### Searching crystals of space group R-3m for a set transverse speed of sound

Which of 10 crystals of space group R-3m had a transverse speed of sound of 2.16 km/s, within 0.10 km/s? We calculated one candidate after another with PET-MAD-S 1.6 in UPET 0.3.1. Earlier calculations had given the volume per atom for every candidate, as listed below.

| candidate | volume per atom (Å³) |
|---|---|
| KNaI2 | 38.320 |
| NaAgF2 | 13.320 |
| Cs2Rb2PI | 54.262 |
| Hf3Ti4N7 | 10.444 |
| YGaN2 | 11.928 |
| Sn2SeS | 26.039 |
| KYS2 | 25.915 |
| Zr5SiN8 | 12.692 |
| K4CdSb2 | 44.909 |
| Ba4CdHgSn2 | 37.697 |

We relied on a trend seen earlier for crystals of space group R-3m, where those with a larger volume per atom mostly had a lower transverse speed of sound. The first candidate was KYS2, with a transverse speed of sound of 3.19 km/s. The result was above the target, so KNaI2 came next, at a larger volume per atom of 38.320 Å³. It gave 1.59 km/s. The linear estimate pointed to a volume per atom of about 33.901 Å³. Among the remaining candidates, Ba4CdHgSn2 was nearest with 37.697 Å³, and it gave 1.68 km/s. Since the result was too low, we chose Sn2SeS, with a smaller volume per atom of 26.039 Å³. It gave 2.20 km/s. This was the crystal the search had been looking for, found after four runs.